# Target lattice parameter b of YMgScO4 (Aem2) and the corresponding pressure

The question is at which pressure the lattice parameter b of YMgScO4 (Aem2) comes to 5.4201 Å, within 0.0100 Å. It was answered by calculations with PBE using the unnamed code. Results can be obtained at 0, 3, 6 and 12 GPa, and at no other settings.

The first run, at 0 GPa, gave 5.5096 Å.

Because pressure usually shortens the lattice parameters, a value that is too high indicates on which side the next setting should lie. Accordingly, 3 GPa was tried, with a result of 5.4174 Å.

This lies within the tolerance, and the search was ended after two runs.